Using N12 in VASP 6.6.1, we look for the strain along [001] under uniaxial stress that brings the density of Ga4SbAs3 (Cm) to 5.317 g/cm³, allowing a tolerance of 0.007 g/cm³. Calculations are available only at the following settings: -1.5, 0, +1.5 and +3 %.

Starting at 0 %, the result is 5.409 g/cm³. The current value is too high, and the physics offers a clear guide here: stretching a crystal usually lowers its density. Following this, the search turns to +1.5 %, where the value is 5.362 g/cm³.

From a linear estimate based on the last two runs, the target should lie near +2.9 %. A run at the nearest available setting, +3 %, gives 5.315 g/cm³. With the result now inside the tolerance, the search ends. It required three runs in all.